Pressure as a means of adjusting the change in volume per atom of In7Au4Sb (Amm2)

We sought the pressure at which the change in volume per atom of In7Au4Sb (Amm2) reaches −1.161 %, within 0.100 %, using LDA calculations in SIESTA. Calculations are available only at 1, 2, 3 and 4 GPa.

A first calculation at 3 GPa yielded −3.152 %.

Since one run alone gives no direction and the value was too low, a second run followed at 4 GPa. It yielded −4.090 %.

Drawing a straight line through the last two results gives about 0.9 GPa for the target. The closest setting available, 1 GPa, gave −1.114 %.

This meets the tolerance. In total, the search required three runs.